## Search for the biaxial strain in the (001) plane that gives SrF2 (fluorite) the wanted mean nearest-neighbour distance

Calculations with PBEsol (Quantum ESPRESSO 7.5) were used to establish which biaxial strain in the (001) plane brings the mean nearest-neighbour distance of SrF2 (fluorite) to 2.490 Å, with a tolerance of 0.002 Å. At -2.25, -1.5, -0.75 and 0 %, and at no other setting, runs could be performed.

A value of 2.493 Å is obtained in the first run, at 0 %. It is known that stretching a crystal usually moves its atoms apart. With the current value too high, -0.75 % is chosen next and yields 2.485 Å. The settings -0.75 % and 0 % are neighbours among those available, and the target of 2.490 Å lies between their results. Neither result is within the tolerance, however. The closer of the two is 0 %, with 2.493 Å, and a straight line between the two results reaches 2.490 Å at about -0.28 %.